At which thickness of a film with (110) faces does CdSe (zinc blende) reach a minimum direct gap of 1.345 eV, within 0.050 eV? This is determined by calculations with PBEsol in ABINIT. The data set contains runs at 4.3, 8.6, 12.9 and 17.2 Å and at no other settings.

Run 1: 4.3 Å, result 1.869 eV.

8.6 Å is run second. The first run used an extreme setting and gave too high a value, which leaves only settings on one side. The value for 8.6 Å is 1.341 eV.

That lies within the tolerance, so no further runs are made.